Selecting from crystals of two elements by minimum direct gap

We look among 11 crystals of two elements for one whose minimum direct gap equals 1.66 eV to within 0.06 eV. Each candidate in turn receives an rVV10 calculation in the unnamed plane-wave code. The following table lists the mean atomic mass of each candidate, which is known beforehand.

```
candidate	structure	mean atomic mass (u)
Sn2O3	C2/m	57.08
SiP	C2/m	29.53
Y2O3	P-3m1	45.16
Bi2Se3	Pnma	130.97
Sb2S3	Pnma	67.94
Te2C	Pbcn	89.07
BP	Fmm2	20.89
CdI2	R-3m	122.07
SnTe	Pnma	123.16
H21C20	P-1	6.38
Bi2Te3	R3m	160.15
```

The choice of the next candidate follows a trend seen in earlier results for crystals of two elements: a higher mean atomic mass mostly comes with a smaller minimum direct gap. For Bi2Te3, our first candidate, the calculation yields 0.17 eV. Too low a value calls for a lower mean atomic mass. With 89.07 u, Te2C fits, and its calculation yields 0.67 eV. The value lies below the target. We therefore choose Y2O3, with a lower mean atomic mass of 45.16 u, and obtain 4.28 eV. Drawing a straight line through the two latest results, we expect the target at a mean atomic mass of roughly 77.03 u. Sb2S3, with 67.94 u, lies nearest among the rest. It yields 1.25 eV. The last two results, joined by a straight line, point to a mean atomic mass of about 64.86 u. Of the candidates left, Sn2O3 (57.08 u) comes closest, and its calculation returns 1.61 eV. This is the crystal the search looks for, and the search ends after five runs.